This part of the work searches over biaxial strain in the (0001) plane for AlBiSb2Te6 (R3m) until its volume per atom matches 32.048 Å³ to within 0.030 Å³, using r2SCAN+D3(BJ) calculations in VASP. We can carry out the calculations at 0, +0.8, +1.6 and +2.4 %, and at no other settings.

First up is the run at 0 %, which gives 31.797 Å³. Our current value is too low, and stretching a crystal usually gives it more volume. That tells us which side to search, so the next setting was +1.6 %, giving 32.270 Å³. A linear estimate from the last two runs points to about +0.85 %. The nearest available setting is +0.8 %, and it gives 32.042 Å³. That is within the tolerance, so the search ends here after three runs.